This search goes through 10 crystals of two elements looking for a maximum zone-centre phonon frequency without LO shift of 283 cm⁻¹ (tolerance 10 cm⁻¹). Each candidate is calculated on its own, using revTPSS in VASP. Each candidate's volume per atom is known from previous calculations and listed below.

```
candidate    structure  volume per atom (Å³)
InSb       zinc blende                 35.06
TiBe         CsCl type                 12.35
AlRu         CsCl type                 13.25
RuSi2         fluorite                 14.87
BeNi         CsCl type                  8.61
PtGe       zinc blende                 21.48
LuS          rock salt                 19.12
GaAs       zinc blende                 22.82
PdPt            P4/mmm                 14.75
ZrN          rock salt                 12.03
```

Earlier work on crystals of two elements suggests a rule of thumb: where the volume per atom is larger, the maximum zone-centre phonon frequency without LO shift is mostly lower. We follow it here.

TiBe goes first and gives 498 cm⁻¹.

The last result is above the target, so the search moves to a larger volume per atom. GaAs, with 22.82 Å³, gives 260 cm⁻¹.

Drawing a straight line through the two latest points suggests a volume per atom near 21.81 Å³. So next is PtGe (21.48 Å³): 234 cm⁻¹.

That went the wrong way for PtGe. Volume per atom clearly isn't the whole story, but the search goes on. Since the result was below the target, I moved to LuS, with a smaller volume per atom of 19.12 Å³, and got 292 cm⁻¹.

That settles it: this is the crystal we were looking for.